Target: mean nearest-neighbour distance of Zr5AsPTe4 (R3m) equal to 2.759 Å (tolerance 0.001 Å). Varied: biaxial strain in the (0001) plane. Method: PBE+D3(BJ), VASP 6.6.1. No runs are provided outside the set -1, 0, +1 and +2 %.

Starting value: 2.744 Å at 0 %. The current value is too low. Since stretching a crystal usually moves its atoms apart, the next setting is +1 %, which gives 2.751 Å. A straight line through the last two runs reaches the target at about +2.1 %. The nearest available setting is +2 %, which gives 2.759 Å. This is within the tolerance, and the search ends.